Here the goal is a maximum zone-centre phonon frequency without LO shift of 237.9 cm⁻¹, to within 9.0 cm⁻¹, and the candidates are 14 crystals that contain rhodium. Using SevenNet-l3i5 in SevenNet 0.13.0, we calculate them one at a time. Earlier calculations already give the mean nearest-neighbour distance of each candidate, as listed below.

```
candidate    structure  mean nearest-neighbour distance (Å)
CuRhP            P-62m                               2.2948
Zr3Al3PdRh2      P-62m                               2.7071
FeRhGe           P-62m                               2.5119
Co2NiRhP2        P-62m                               2.2717
RhRu3             Pmmn                               2.6599
Al7Co4Rh          Pmmm                               2.4184
PtRhRu2         I4/mmm                               2.7217
Al7Co4Rh3         P3m1                               2.4749
CoCuRhIr          P3m1                               2.5569
Al4CoRhIr2      P4/mmm                               2.5506
Co2NiRh           P3m1                               2.4745
RhPb            P6/mmm                               2.8202
Ga2PtRh         P4/mmm                               2.6781
Co3Rh3W2          Amm2                               2.5580
```

Past results for crystals that contain rhodium point the way, since a larger mean nearest-neighbour distance in these crystals has mostly come with a lower maximum zone-centre phonon frequency without LO shift.

We start with CuRhP, which comes out at 361.9 cm⁻¹.

The value lies above the target. A crystal with a larger mean nearest-neighbour distance should help, so FeRhGe (2.5119 Å) is next, giving 268.0 cm⁻¹.

On a straight line through the last two results, the target falls at a mean nearest-neighbour distance of about 2.5815 Å. So we try Co3Rh3W2, the closest one left at 2.5580 Å, and get 240.2 cm⁻¹.

That settles it: this crystal is the one we were after.